Among 17 films with (11-20) faces that contain carbon, we seek one whose work function equals 4.95 eV within 0.06 eV, evaluating the candidates one after another with PBE in GPAW.

The table below gives the mean nearest-neighbour distance of each candidate, taken from earlier calculations.

| candidate | crystal structure | film | mean nearest-neighbour distance (Å) |
|---|---|---|---|
| MoSiC2(11-20) | R3m | 9.3 Å | 1.91 |
| Si3SnC4(11-20) | P3m1 | 4.8 Å | 1.86 |
| MoC(11-20) | WC type | 7.3 Å | 2.12 |
| Y2C(11-20) | R-3m | 3.6 Å | 2.23 |
| WSiC2(11-20) | R3m | 4.7 Å | 1.88 |
| TiMoC(11-20) | P3m1 | 4.5 Å | 2.04 |
| TiNbAlC(11-20) | P-6m2 | 4.6 Å | 2.24 |
| NbVC(11-20) | P3m1 | 7.6 Å | 2.03 |
| Si6SnC(11-20) | R3m | 11.3 Å | 2.14 |
| HfSiC2(11-20) | P3m1 | 5.0 Å | 1.95 |
| WC(11-20) | WC type | 4.4 Å | 2.09 |
| GeSn2C(11-20) | P3m1 | 5.9 Å | 2.20 |
| GeC(11-20) | R-3m | 8.1 Å | 1.73 |
| TaVC2(11-20) | R-3m | 6.2 Å | 2.04 |
| TaSiC2(11-20) | P3m1 | 9.7 Å | 1.92 |
| GeSnC2(11-20) | R3m | 5.1 Å | 1.75 |
| Zr2CN(11-20) | R-3m | 9.9 Å | 2.23 |

Since earlier results for films with (11-20) faces that contain carbon show a larger mean nearest-neighbour distance mostly accompanying a smaller work function, the search among them relied on this tendency.

The first candidate is MoSiC2(11-20), whose work function comes out as 4.58 eV. With the result too low, the search moves to Si3SnC4(11-20), whose mean nearest-neighbour distance of 1.86 Å is smaller, and obtains 4.94 eV. This is the crystal that was sought, and the search ends here.